For a set of 14 sheets that contain selenium, a candidate with an electron affinity of 5.281 eV, within 0.070 eV, was sought. The calculations were performed with VASP and HSEsol, one candidate at a time. The crystal structures had been relaxed beforehand with PBE+D3(BJ). Earlier calculations provide the band gap for every candidate. These values are given below.

| candidate | form | band gap (eV) |
|---|---|---|
| Ga4TeSe3 | 2 layers | 1.90 |
| SnSeS | 2 layers | 1.45 |
| BiSbTeSe2 | 2 layers | 0.83 |
| As2Se3 | single layer | 2.21 |
| HfSe2 | turned 180°, Se over a hollow | 1.16 |
| GaSe | turned 180°, Se over a hollow | 2.22 |
| Al2SeS | parallel, Se over Al | 2.39 |
| MoSe2 | 2 layers | 1.61 |
| GeSn3Se8 | 2 layers | 0.85 |
| WMoSe4 | 3 layers | 1.46 |
| ZrHfSe4 | 2 layers | 0.90 |
| In2SeS | 2 layers | 2.00 |
| SnSe2 | 4 layers | 1.17 |
| PtSe2 | turned 180°, Se over Se | 1.40 |

Candidates were selected with the help of earlier results for sheets that contain selenium, which show that a larger band gap mostly coincides with a smaller electron affinity.

The calculation for SnSeS, chosen as the first candidate, yielded 5.094 eV.

The result lay below the target. Accordingly, a candidate with a smaller band gap was selected, namely SnSe2 (1.17 eV), which gave 5.254 eV.

The target is met by SnSe2, with a value of 5.254 eV, after two runs.